### Setting the volume per atom of Si2GeO6 (C2) by adjusting the biaxial strain in the (100) plane

At what biaxial strain in the (100) plane does Si2GeO6 (C2) reach a volume per atom of 13.497 Å³, to within 0.020 Å³? Calculations with PET-OMat-S in UPET 0.3.1 answer this. We can run calculations at -2.25, -1.5, -0.75 and 0 % and at no other settings.

At 0 %, the first value obtained is 13.640 Å³.

As stretching a crystal usually gives it more volume, and the result so far is too high, -0.75 % is tried next. It yields 13.492 Å³.

This meets the target of 13.497 Å³ within the tolerance, so no further runs are needed.